**Screening crystals that contain cadmium for a target band gap**

Which of 15 crystals that contain cadmium has a band gap of 0.718 eV, within 0.030 eV? Runs with TM in VASP test one candidate at a time. Known values of formation energy from earlier calculations are given in the table for each candidate.

| candidate | structure | formation energy (eV/atom) |
|---|---|---|
| Cd7Pd3 | Im-3m | -0.121 |
| CsCdP | P4/nmm | -0.378 |
| BeCd5Te4Se2 | P3m1 | -0.343 |
| Zn2CdCo6Si3 | Cmmm | -0.382 |
| AlCdCuHgSe4 | I-4 | -0.429 |
| MnCd2 | P4/mmm | 0.339 |
| Zn3CdSe4 | P-4m2 | -0.578 |
| RbCdP | P4/nmm | -0.358 |
| Y3CdN | Pm-3m | -0.929 |
| KCdP | P4/nmm | -0.373 |
| HgCdSe2 | P-4m2 | -0.315 |
| Cd3PbTe4 | Pm-3m | -0.276 |
| Cd5HgTe4Se2 | P3m1 | -0.335 |
| Al2GaCd3Bi3Te3 | Cm | -0.068 |
| AlCd2CuSe4 | I-4 | -0.526 |

Earlier data on crystals that contain cadmium: formation energy and band gap mostly move in opposite directions. So a higher formation energy points to a smaller band gap. This guides the selection.

Run 1 is for Cd5HgTe4Se2. It gives 0.268 eV. Too low. So the next candidate has a lower formation energy. This is AlCd2CuSe4, at -0.526 eV/atom. Result: 0.700 eV. The result is within the tolerance. This crystal is the answer. The search took two runs.